### Which of the crystals that contain niobium has the effective electron mass we want

Take 11 crystals that contain niobium. We're looking for an effective electron mass of 0.590 mₑ, to within 0.050 mₑ. We compute one candidate at a time, with PBEsol in VASP.

The table below shows the band gap for each candidate. We have these from earlier calculations.

```
candidate,band gap (eV)
NbAlO4 (Cmmm),1.42
TaNbP2O8 (Pm),1.66
Li3NbTe4 (P-43m),1.42
NbFeP (half-Heusler),0.47
Nb2PbO6 (P-31m),2.02
Nb3VFe4Sb4 (P-43m),0.31
AgNbO3 (cubic perovskite),1.38
NbTlF8 (Amm2),1.67
LaYNb2O8 (C2),3.54
NbInGe2O6 (P4/mmm),0.68
ScNbGe2O8 (I-4m2),3.17
```

Here is a useful trend. Among crystals that contain niobium, when the band gap is larger, the effective electron mass is mostly larger too. Earlier results show this. We follow it.

Start with AgNbO3. It comes out at 0.379 mₑ. The value is too low, so we move to a larger band gap. We take NbTlF8 (1.67 eV) and get 0.477 mₑ. Linear estimate: a band gap of about 2.00 eV. Closest remaining: Nb2PbO6, at 2.02 eV. Value: 0.988 mₑ. That was three runs in total. Put the results next to the search rule and we get a window for the band gap, from 1.67 eV to 2.02 eV. None of the untried crystals fits in that window. The nearest value we saw was for NbTlF8: 0.477 mₑ.